## Finding a target Young's modulus among crystals with the zinc-blende structure

We looked for a crystal among 9 crystals with the zinc-blende structure whose Young's modulus is 119.9 GPa, within 4.0 GPa, calculating one candidate at a time using PBEsol in Quantum ESPRESSO. Below, each candidate is listed with its volume per atom as found in earlier calculations.

| candidate | volume per atom (Å³) |
|---|---|
| ScN | 14.17 |
| MgSe | 26.15 |
| MgS | 22.52 |
| ZnS | 19.15 |
| AuI | 32.29 |
| MgTe | 33.38 |
| CuBr | 21.72 |
| InN | 15.42 |
| MgO | 11.98 |

The choice is guided by earlier results for crystals with the zinc-blende structure. In these, crystals with a larger volume per atom mostly have a lower Young's modulus.

The search begins with MgTe, which gives 31.6 GPa.

The value falls short, which points to a crystal with a smaller volume per atom. Next is ZnS (19.15 Å³), giving 90.7 GPa.

Drawing a straight line through the two most recent results gives a volume per atom of roughly 12.12 Å³. Among those left, MgO (11.98 Å³) is nearest, and its result is 121.4 GPa.

So this is the crystal we were after, and no further candidates need checking.